Which of 15 crystals that contain tin has a transverse speed of sound of 6.175 km/s, within 0.100 km/s? To find out, I calculated the transverse speed of sound for one candidate at a time. I used PET-MAD-S 1.6 in UPET. For each candidate, the volume per atom is already known from earlier work. The table shows these values.

```
candidate       structure  volume per atom (Å³)
MgSnAsP        I2_12_12_1                26.460
SiSnC                P3m1                17.299
SiGeSn6             P-4m2                31.752
SiSn3C4             P-43m                14.465
SnBi2Se4             Cmme                29.277
InCu2Pd2SnBi2        P3m1                20.567
SiSn2Pb5             P3m1                37.144
Si6Ge7Sn              R3m                22.369
InAg2Sn             P-6m2                21.331
Si4SnC5               I-4                11.364
Ge5SnTeSe5           P3m1                25.232
SnP                  I4mm                22.367
GeSnTeSe              R3m                28.474
GeSnPb4              P3m1                37.257
Si5Ge8Sn3            Pmm2                23.981
```

The choice of candidate follows earlier results. For crystals that contain tin, the transverse speed of sound mostly falls as the volume per atom rises. The first crystal to be calculated is SiSnC. It gives 3.578 km/s. This is too low. The next choice is Si4SnC5, which has a smaller volume per atom of 11.364 Å³. Its result is 6.112 km/s. This crystal meets the target. No further candidates need to be checked.